The task is to find the biaxial strain in the (100) plane at which the maximum zone-centre phonon frequency without LO shift of Ga3AlAs4 (Pmm2) reaches 343 cm⁻¹, within 1 cm⁻¹. Each run is a PET-OMAD-S calculation in UPET 0.3.1. Calculations can be performed at -2, -1, 0, +1 and +2 % only.

The search starts at -2 %, where the result is 365 cm⁻¹. With the first run at an end of the range and its value too high, only one direction is left to explore. The workflow continues with -1 %: 360 cm⁻¹. The last two runs define a straight line that meets the target at about +2.4 %. The nearest possible setting, +2 %, yields 343 cm⁻¹. This is within the tolerance of the target, and the search ends after three runs.

For reference, the runs described above appear below in the order of execution.

```
strain (%)  max. phonon at Γ, no LO shift (cm⁻¹)
-2                                           365
-1                                           360
2                                            343
```